For AlN (wurtzite), the biaxial strain in the (0001) plane was sought at which the density equalled 3.206 g/cm³ to within 0.004 g/cm³. The density was calculated with PBEsol using GPAW 26.7.0. No settings other than -1, -0.5, 0, +0.5 and +1 % could be used for the runs.

At 0 %, the initial calculation yielded 3.231 g/cm³. The current value was too high, and because stretching a crystal usually lowers its density, the search turned to the side this implied. At +1 % the result was 3.187 g/cm³. The last two results, joined by a straight line, pointed to roughly +0.57 %. Since +0.5 % was the nearest available setting, the run was made there, giving 3.208 g/cm³. With 3.208 g/cm³ at +0.5 %, the target of 3.206 g/cm³ was met. In total, three runs were made.